The aim of this search is to find the biaxial strain in the (100) plane at which the maximum atomic spin moment of YMnBi2 (I4/mmm) reaches 3.89 μB, within 0.01 μB. Each run is a PBE calculation in Quantum ESPRESSO 7.5. Calculations are possible at 0, +1.5, +3 and +4.5 %. Settings in between these values are not covered.

A first run is made at 0 %. It gives 3.82 μB. Because the first run was made at an extreme setting and came out too low, every remaining choice lies on one side of it. The workflow therefore moves to +3 %, and this run returns 3.89 μB. That is close enough to the target of 3.89 μB, and the search stops after two runs.